Among 10 crystals of space group Cmc2_1, you look for a band gap of 9.7 eV, with a tolerance of 0.3 eV. The calculations run one by one in GPAW with GLLB-SC. The structures come from an earlier relaxation with rev-vdW-DF2, not with the method used here.

The mean atomic mass is known for all candidates and appears in the following table.

| candidate | mean atomic mass (u) |
|---|---|
| HI | 64 |
| AsN | 44 |
| HBr | 40 |
| GeO | 44 |
| SnO | 67 |
| HCl | 18 |
| HF | 10 |
| ClF3 | 23 |
| GeSnO2 | 56 |
| IF3 | 46 |

For crystals of space group Cmc2_1, previous calculations show that mean atomic mass and band gap mostly move in opposite directions. A higher mean atomic mass thus points to a smaller band gap, and we choose accordingly.

HI comes first, with a band gap of 5.0 eV.

The value is too low. Next is HBr, whose mean atomic mass of 40 u is lower, and the result is 7.8 eV.

From a linear estimate, the target sits at a mean atomic mass of about 24 u. ClF3, with 23 u, is the nearest candidate left and gives 4.7 eV.

ClF3 goes against the rule of thumb and takes the value further from the target. Clearly the mean atomic mass alone does not decide, and you carry on. To raise the value, you take HF, with a lower mean atomic mass (10 u), and obtain 14.1 eV.

A linear estimate from the last two results points to a mean atomic mass near 16 u. The closest remaining candidate is HCl (18 u), which yields 9.8 eV.

That matches the target of 9.7 eV, and the search ends after five runs.